Which of 11 crystals that contain phosphorus reaches a minimum direct gap of 3.374 eV, within 0.050 eV? WC calculations in FLEUR MaX-R8.1 test one candidate at a time. Structures come from an earlier relaxation with PBE. Known mean atomic mass of the candidates:

```
candidate          mean atomic mass (u)
RbPb2PBr2 (P-6m2)                 115.1
Ga3AsP2 (I-4m2)                    57.7
Al3BAs2P2 (Pmm2)                   37.9
OsP2 (Pnnm)                        84.1
Al2GaInP4 (P-4m2)                  45.3
GaAlP2 (R3m)                       39.7
Al2SbP (R3m)                       51.7
Al2GaAs2P (Imm2)                   50.8
GaInP2 (P-4m2)                     61.6
AlGa3P4 (Cm)                       45.0
BP (zinc blende)                   20.9
```

For crystals that contain phosphorus, earlier results suggest that the minimum direct gap is mostly smaller where the mean atomic mass is higher, so the choice follows the mean atomic mass. First candidate: GaInP2, with a minimum direct gap of 0.636 eV. The result is too low. Next comes BP, whose mean atomic mass is lower (20.9 u). It gives 3.383 eV. The result meets the target of 3.374 eV, which ends the search with this crystal.